### Finding the biaxial strain in the (001) plane that gives Ta5Si3 (I4/mcm) a chosen strain normal to the plane

Which biaxial strain in the (001) plane yields a strain normal to the plane of -1.132 % (within 0.100 %) for Ta5Si3 (I4/mcm)? We answer with r2SCAN calculations in VASP 6.6.1. Runs are possible at -1.6, -0.8, +0.8 and +1.6 %, and at no other setting.

A first run at -0.8 % returns 0.618 %. We know that a crystal that is stretched in a plane usually gets thinner across it. With the current value too high, this points to +1.6 %, which yields -1.118 %. With this run the target -1.132 % is met within the tolerance. The search is complete after two runs.